Target: a band gap of 1.076 eV for GaBP2 (P-4m2), within 0.006 eV. The setting varied is pressure, and each run is carried out with G0W0@PBE in VASP. The crystal structures were relaxed beforehand with PBEsol. The workflow supports runs at the following settings only: 0, 1.5, 3 and 4.5 GPa.

A first calculation at 0 GPa returns 1.112 eV. The first run used a setting at the end of the available range, and its result was too high. Only settings on one side therefore remain, and the next to try is 3 GPa, which gives 1.035 eV. A straight line through the last two runs reaches the target at about 1.4 GPa. The nearest available setting is 1.5 GPa, which gives 1.074 eV. With this value inside the tolerance, the workflow finishes.